At which biaxial strain in the (10-10) plane does the volume per atom of In2SbP (P3m1) come to 28.37 Å³, to within 0.06 Å³? This is answered here by PBEsol calculations using GPAW 26.7.0. Calculations are available only at the settings -3.6, -2.4, -1.2 and 0 %.

The search is begun at 0 %, where 29.56 Å³ is found. The current value being too high, the next setting is taken on the side indicated by the fact that stretching a crystal usually gives it more volume. At -1.2 %, 29.15 Å³ is found. A linear estimate from the last two results places the target near -3.5 %. The closest setting available is -3.6 %, which yields 28.35 Å³. The tolerance is met, and no further runs are needed. In all, three runs were made.

The calculations referred to above are collected in the table that follows, listed in sequence.

```
strain (%)	volume per atom (Å³)
0	29.56
-1.2	29.15
-3.6	28.35
```